We calculate the mean nearest-neighbour distance of AlB7P8 (Pmm2) with r2SCAN+D3(BJ) in VASP at several values of the pressure, and stop when it reaches 1.8747 Å within 0.0007 Å. We restrict the search to 0, 1, 2 and 4 GPa, since the setup allows runs at these settings only.

The first result is 1.8800 Å, at 0 GPa.

The last run leaves the value too high. It is known that pressure usually brings the atoms closer together. Accordingly, the next run takes 1 GPa, giving 1.8762 Å.

The change goes the right way but does not reach the target yet. A run further on, at 2 GPa, gives 1.8726 Å.

Neither 1 GPa nor 2 GPa reaches the tolerance, although 1.8747 Å lies between their results. The search therefore stops with 1 GPa as the nearest setting, giving 1.8762 Å, and estimates by a straight line that the target falls at about 1.4 GPa.

The next table summarizes all runs described above, in the order in which we carried them out.

```
pressure (GPa)  mean nearest-neighbour distance (Å)
0                                            1.8800
1                                            1.8762
2                                            1.8726
```